At which strain along [001] under uniaxial stress does the uniaxial stress of Li2BiAsF12 (P-1) equal 0.23 GPa, within 0.02 GPa? SevenNet-l3i5 calculations in SevenNet 0.13.0 are used to answer this. Runs are available at -1, -0.5, +0.5 and +1 % and at no intermediate or further settings.

The first run, at -1 %, gives -0.25 GPa. The result so far is too low. Since more stretching needs more tensile stress, the next run used -0.5 %, which gave -0.12 GPa. A linear estimate based on the last two runs gives +0.85 %. This is rounded to the nearest available setting, +1 %, which gives 0.23 GPa. Since this is close enough to 0.23 GPa, the search is complete.